This record covers a search among 14 crystals that contain yttrium for a band gap of 1.901 eV within 0.100 eV. The band gap of each candidate was calculated individually, using PBEsol in Quantum ESPRESSO. Earlier calculations had given the following values of mean nearest-neighbour distance for the candidates.

```
candidate	structure	mean nearest-neighbour distance (Å)
YGa2InO6	P-3m1	1.9920
Y2O3	P2_1/m	2.2414
YVAl6	Cmmm	2.7308
YAlGaN3	I4mm	2.0085
YNbPb2O6	P4/mmm	2.1817
YTi3N	Pm-3m	2.3148
YScAl2N4	Pm	1.9529
YTaBe2Si2	P-3m1	2.3551
YNbCoAu	Amm2	2.6357
YScB4	Immm	2.0952
Y6ScInN8	P2/m	2.3706
YAgS2	R-3m	2.7287
YGaN2	I-42d	2.0451
LaY3Ta2Nb2O16	C2	1.9581
```

Among crystals that contain yttrium, earlier data showed mean nearest-neighbour distance and band gap mostly moving in opposite directions: a larger mean nearest-neighbour distance usually meant a smaller band gap. Candidates were picked accordingly.

The search started with YTi3N, which gave 0.000 eV. With the result too low, the search moved to a smaller mean nearest-neighbour distance: LaY3Ta2Nb2O16 (1.9581 Å), which gave 3.687 eV. A linear estimate from the last two results placed the target near a mean nearest-neighbour distance of 2.1309 Å. The closest remaining candidate, YScB4 at 2.0952 Å, returned 0.000 eV. A straight-line estimate through the two latest results pointed to a mean nearest-neighbour distance near 2.0245 Å. Among the candidates left, YAlGaN3 (2.0085 Å) was closest. Its result was 0.769 eV. Too low. The next candidate, YGa2InO6, had a smaller mean nearest-neighbour distance (1.9920 Å) and gave 1.918 eV. This crystal satisfied the criterion, and the search was closed.